To find the share of B replaced by Ga at which BAs (zinc blende) has a lattice parameter a of 5.0211 Å within 0.0500 Å, runs at several settings are calculated with MACE-MPA-0 in MACE. Calculations are available only at 0, 25, 75 and 100 %.

The calculation at 75 %, the first in the series, gives 5.5275 Å.

The result lies above the target. Since one run cannot show the direction, a second one is made at 100 %. It yields 5.7390 Å.

Drawing a straight line through the last two results puts the target near 15 %. The run is made at 25 %, the nearest available setting, and gives 5.0351 Å.

This meets the target of 5.0211 Å within the tolerance, which ends the search.